**Search of films that contain silver for a given ionisation energy**

Search across 9 films that contain silver. Target ionisation energy: 5.646 eV ± 0.060 eV. Each candidate is run with r2SCAN in VASP 6.6.1.

For each candidate, band gap is already known from earlier calculations:

```
candidate          crystal structure    film  band gap (eV)
TlAgTe(010)                     Pnma   7.3 Å          0.905
CaAgAs(11-20)               P6_3/mmc  11.1 Å          0.253
Cd2Ag3BiO6(010)                 C2/m  10.1 Å          0.190
Cs3K2AgSb2(11-20)               R-3m   9.3 Å          0.490
Ag2SO4(010)                     Fddd  14.2 Å          1.680
CsAg3S2(100)                    C2/m   7.3 Å          1.258
TaAgS3(110)                     Cmcm   6.5 Å          0.583
CuAgS(010)                      Cmcm  13.4 Å          0.542
CsAgCl2(001)                    Cmcm  11.1 Å          3.272
```

Earlier results on films that contain silver show a trend: where band gap is larger, ionisation energy is mostly higher. Candidates are chosen with this in mind.

Run 1, CsAg3S2(100): 4.201 eV. Result too low. Next candidate CsAgCl2(001), band gap 3.272 eV, larger than before. Result 5.672 eV. This crystal is the one the search was looking for.